This section searches for the biaxial strain in the (11-20) plane at which Al2AsP (P3m1) has a volume per atom of 21.266 Å³, within 0.060 Å³. The runs use PBEsol in VASP 6.6.1. The data set covers -4.5, -3, -1.5 and 0 % and no intermediate settings.

At -4.5 %, the starting run gives 20.541 Å³. It is known that stretching a crystal usually gives it more volume. With the current value too low, the next setting is -3 %, and it gives 20.877 Å³. The last two runs, joined by a straight line, point to about -1.3 %. The nearest setting available is -1.5 %, and it gives 21.249 Å³. With the target of 21.266 Å³ met within the tolerance, the search ends.